# Target density for TaAlO4 (Cmc2_1): search over biaxial strain in the (001) plane

The biaxial strain in the (001) plane is sought at which TaAlO4 (Cmc2_1) has a density of 6.331 g/cm³, to within 0.008 g/cm³. The density is calculated with PBEsol using the unnamed plane-wave code. Calculations are available only at the following settings: -1.5, -0.75, 0, +0.75 and +1.5 %.

The search starts at 0 %, with a result of 6.351 g/cm³. It is known that stretching a crystal usually lowers its density. As the value was too high, the search moved to +1.5 %, and the result was 6.269 g/cm³. With the target between the results at 0 % and +1.5 %, +0.75 % is chosen next. The result is 6.310 g/cm³. Neither 0 % nor +0.75 % gives a result within the tolerance of the target value, although the target of 6.331 g/cm³ lies between their results and no setting lies between them. The best available result is 6.351 g/cm³, at 0 %. By linear interpolation, the target would be reached near +0.37 %.